# A target electronic permittivity among crystals of space group Cm

Search among 10 crystals of space group Cm for an electronic permittivity of 4.342, within 0.090. Each candidate is calculated separately with PBEsol, using the unnamed code.

Previous calculations provide the band gap of all candidates. They are collected in the following table.

```
candidate,band gap (eV)
NbGa2SbO8,2.5
AlGa4InN6,1.4
NbIn2SbO8,1.9
NbAl2SbO8,2.9
CaMg2ZnCd2Se6,1.5
Zn2AlAgSeS3,1.6
LuY2ScO6,3.9
Ga3InTe2S4,1.9
Mg2ZrTi3O10,3.0
LaY3O6,4.0
```

In earlier results for crystals of space group Cm, the band gap and the electronic permittivity mostly move in opposite directions: a larger band gap, a lower electronic permittivity. This trend guides the search among the candidates.

First candidate: Mg2ZrTi3O10, with 4.822. Since the value exceeds the target, we move to a larger band gap and take LuY2ScO6, whose band gap is 3.9 eV. The result is 4.299. With 4.299, LuY2ScO6 fulfils the condition after two runs.